At which pressure does the mean nearest-neighbour distance of Cd3Te2Se (P3m1) reach 2.7205 Å, within 0.0050 Å? This section answers the question with PBE+D3 calculations in CP2K 2026.2. Keep in mind that the settings are fixed in advance. Only 0, 1.5, 3, 4.5 and 6 GPa can be used.

At 3 GPa, the first run gives a value of 2.6954 Å. We know that pressure usually brings the atoms closer together. With the current value too low, this points to 1.5 GPa as the next setting, which gives 2.7198 Å. This meets the tolerance, and the search finishes.